To find which of 10 crystals of four elements reached an effective electron mass of 0.33 mₑ, within 0.02 mₑ, candidates were calculated singly with LDA in GPAW. The calculations started from structures that had already been relaxed with HSE06. Previous calculations supplied the starting point, namely the band gap of each candidate, listed here.

\begin{tabular}{lrr}
\hline
candidate & structure & band gap (eV) \\
\hline
AlGa2As2P & Imm2 & 1.150 \\
Li8SnPbO8 & Amm2 & 1.966 \\
Nb2Co2SiGe & P-4m2 & 0.908 \\
Li8ZrSnO8 & Amm2 & 3.258 \\
SrAu2SiS4 & I222 & 1.210 \\
Mg5HgSe2S4 & P3m1 & 1.163 \\
Zn4SiGeO8 & I-4 & 2.280 \\
ZnGaCuS3 & Cm & 0.408 \\
BaSrPb2O6 & Imm2 & 0.382 \\
AlGa3In6P10 & C2 & 0.804 \\
\hline
\end{tabular}

Among crystals of four elements, a larger band gap had mostly gone together with a larger effective electron mass in earlier results. The search made use of this.

The first candidate was Li8ZrSnO8, with an effective electron mass of 0.68 mₑ. That was too high, so the next candidate had a smaller band gap: Li8SnPbO8, with 1.966 eV. It gave 0.54 mₑ. Too high, and the search moved to a smaller band gap, choosing AlGa2As2P (1.150 eV), which gave 0.08 mₑ. The result fell short, so a crystal with a larger band gap came next. SrAu2SiS4, at 1.210 eV, gave 0.32 mₑ. This was the crystal in question, since its value lay within the tolerance of the target.